### Solution: a crystal among crystals of two elements with a set elastic constant C11

Among 10 crystals of two elements, we look for one with an elastic constant C11 within 10.00 GPa of 250.96 GPa. Calculations with rev-vdW-DF2 in VASP are run for one candidate at a time. From earlier calculations we know the volume per atom of each candidate. These values are collected below.

```
candidate  structure  volume per atom (Å³)
Sb4Se3          R-3m                  28.2
HgI           I4/mmm                  35.4
CoGe           P2_13                  12.4
PdO2       CdI2 type                  11.4
PtS2          P6_3mc                  19.2
CoCl2           R-3m                  19.9
MgI2       CdI2 type                  34.2
NiO           P4/nmm                  10.4
SnO           P4/nmm                  17.9
As2O3          Fd-3m                  16.3
```

In crystals of two elements, as earlier results show, the elastic constant C11 is mostly lower where the volume per atom is larger. This points to which candidate to take.

Our first choice is PdO2, and its elastic constant C11 is 308.15 GPa. Too high. A larger volume per atom should help, so the next candidate is As2O3, with a volume per atom of 16.3 Å³. It gives 25.67 GPa. From a straight line through the two latest results, we expect the target near a volume per atom of 12.4 Å³. The nearest remaining candidate is CoGe, with 12.4 Å³, which gives 244.13 GPa. The result for CoGe, 244.13 GPa, lies within the allowed range around 250.96 GPa. The search took three runs.